At which pressure does the Fermi velocity of PbS (CsCl type) reach 4.5 ×10⁵ m/s within 0.1 ×10⁵ m/s? Determined by calculations with r2SCAN in the unnamed plane-wave code. Runs are possible only at 0, 1.5, 3 and 6 GPa.

At 0 GPa the value is 3.9 ×10⁵ m/s.

Since the first run, at an extreme setting, fell short, the remaining candidates all lie on one side. 3 GPa gives 4.4 ×10⁵ m/s.

The search is complete after two runs, as this result lies within tolerance.